The task is to find the strain along [001] under uniaxial stress at which GaInAu2O4 (C2/m) has a mean nearest-neighbour distance of 2.0402 Å, within 0.0005 Å. The calculations use r2SCAN in VASP. Results can be obtained at -3, -2, -1 and 0 % only.

A first calculation at 0 % yields 2.0432 Å.

So far the value is too high. It is known that stretching a crystal usually moves its atoms apart. This points to -2 % as the next setting. The result is 2.0377 Å.

By a straight line through the last two results, the target lies at about -1.1 %. The nearest setting available is -1 %. There the result is 2.0403 Å.

This lies within the tolerance. The search ends after three runs.